The aim here is to find the biaxial strain in the (100) plane at which Al5In2 (C2/m) has an in-plane stress of -0.623 GPa, give or take 0.070 GPa, using calculations with PET-OMAD-S in UPET. The choice is limited, as the calculations can be carried out only at -1, -0.5, +0.5 and +1 %.

A first calculation at +1 % comes out at 0.632 GPa. At this point the value is too high. It is well established that more stretching needs more tensile stress, so +0.5 % is the sensible next step. It gives 0.331 GPa.

If the last two results are joined by a straight line, the target lies at about -1.08 %. The nearest setting available, -1 %, gives -0.670 GPa. Close enough to the target of -0.623 GPa, that result ends the search.